13 crystals that contain oxygen are candidates. Target volume per atom: 11.1 Å³, within 0.2 Å³. Each is calculated in turn with LDA in SIESTA 5.4.2.

Each candidate with its known mean atomic mass:

| candidate | structure | mean atomic mass (u) |
|---|---|---|
| SnO | wurtzite | 67 |
| SrCaSn2O6 | P4/mmm | 46 |
| Zr3HfO8 | P-42m | 48 |
| Cd2SO | P4/mmm | 68 |
| TaVO5 | Pm | 45 |
| CuSn7O8 | I4mm | 64 |
| HfTiO4 | P2_12_12 | 48 |
| AgSbO3 | P4/mbm | 56 |
| MnNiO3 | R-3 | 32 |
| CaCoO2 | P4/mmm | 33 |
| Y2ScAlO6 | R3 | 35 |
| ReMoO6 | P4/mmm | 47 |
| HfTi3O8 | C222 | 38 |

Earlier results for crystals that contain oxygen show that those with a higher mean atomic mass mostly have a larger volume per atom. This guides the choice. Run 1 is Y2ScAlO6, with volume per atom at 11.7 Å³. The result is too high, so MnNiO3 follows, its mean atomic mass lower at 32 u. Result 8.7 Å³. The last two results, joined by a straight line, reach the target at a mean atomic mass of approximately 34 u. The next candidate is therefore CaCoO2 (33 u), giving 10.7 Å³. For the wanted crystal, the search rule and the results so far give a mean atomic mass between 33 u and 35 u. All untried candidates lie outside this range, so the search ends without a match. CaCoO2 came closest, at 10.7 Å³.